Among 11 crystals that contain oxygen, we search for one whose band gap is 1.757 eV within 0.100 eV. The candidates are calculated one by one with r2SCAN, using the unnamed code. All structures used here were first relaxed with r2SCAN+rVV10. The mean atomic mass is known beforehand for all candidates and is given in the following table.

| candidate | structure | mean atomic mass (u) |
|---|---|---|
| MgZnSn2O4 | P4mm | 48.9 |
| NiO2 | CdI2 type | 30.2 |
| MgGe3Sn2O6 | Pmm2 | 48.0 |
| CO2 | P4_2/mnm | 14.7 |
| MgSn5O6 | Pmm2 | 59.5 |
| CrH2O2 | Cmc2_1 | 17.2 |
| GeSn3O4 | P4mm | 61.6 |
| CaZnSn2O4 | P4mm | 50.9 |
| ZnCdSn2O4 | P4mm | 59.9 |
| ZnMoO4 | C2/c | 37.6 |
| ZnSn3O4 | P4mm | 60.7 |

In crystals that contain oxygen, as earlier results show, the band gap mostly decreases as the mean atomic mass becomes higher. This served as our guide in the search. We start with ZnCdSn2O4, which gives 1.174 eV. To bring the value up, we take CaZnSn2O4, which has a lower mean atomic mass (50.9 u). This gives 1.689 eV. This is the crystal we were looking for, so the search ends here.